Our aim is to find the strain along [001] under uniaxial stress at which SrC2 (I4/mmm) has a mean nearest-neighbour distance of 1.7899 Å, within 0.0020 Å. To this end we carry out a series of PBE calculations in CP2K. The only settings at which we can run the calculation are 0, +1, +2 and +3 %.

At 0 %, the first calculation gives a value of 1.7667 Å. So far the result is too low. Physics tells us that stretching a crystal usually moves its atoms apart, and following that hint we move to +2 %, where the value comes out at 1.7904 Å.

This meets the target of 1.7899 Å within the tolerance, which brings the search to an end. Between the runs, interpolation puts the point of exactly 1.7899 Å near +1.96 %.